**Finding the biaxial strain in the (010) plane at which WMo3Te8 (Pmm2) reaches a target mean nearest-neighbour distance**

Find the biaxial strain in the (010) plane at which WMo3Te8 (Pmm2) has a mean nearest-neighbour distance of 2.757 Å, within 0.001 Å. The runs use rev-vdW-DF2 in CP2K. The search is restricted to -1.6, -0.8, 0, +0.8 and +1.6 %, since no other settings can be run.

At 0 %, the first run gives 2.752 Å.

With the value too low and given that stretching a crystal usually moves its atoms apart, the search moves to +0.8 %. Result: 2.757 Å.

This lies within the tolerance, so the search ends after two runs.